**Adjusting the gap between filled and empty levels of Ga4SiSnO10 (Amm2) by share of O replaced by N**

This section describes a search for the share of O replaced by N that brings the gap between filled and empty levels of Ga4SiSnO10 (Amm2) to 1.9 eV, within 0.1 eV. All runs use HSE06@PBE in GPAW 26.7.0. All calculations were performed on structures that had been relaxed beforehand with PBEsol. The set of admissible settings is restricted to 0, 3.33, 5 and 10 %.

The search begins at 5 %, where the result is 2.2 eV. As the value is too high and its dependence on the setting is not yet known, the next run is made at 3.33 %, with the result 2.5 eV. The last step went in the wrong direction, so the next run is made on the other side, at 10 %. It gives 1.7 eV. The workflow reports no setting within the tolerance. The target of 1.9 eV falls between the results for the adjacent settings 5 % and 10 %. The smaller deviation occurs at 10 %, which gives 1.7 eV, and a straight-line interpolation between the two results reaches the target at about 8.0 %.